At which strain along [010] under uniaxial stress does Mg3Zn2S5 (Immm) attain a minimum direct gap of 1.157 eV, within 0.006 eV? The question was addressed by a series of PBE calculations in CP2K 2026.2. The runs are restricted to the settings -3, -2, -1 and 0 %.

Starting at −2 % gave 1.191 eV. The value exceeds the target, and with a single point the direction of change is unknown. A second calculation at 0 % gave 1.289 eV.

From a straight line through the last two points, the target is expected at approximately −2.7 %, so the nearest available setting, −3 %, was used next, giving 1.159 eV. The target of 1.157 eV is thereby met within the tolerance, and the search was stopped.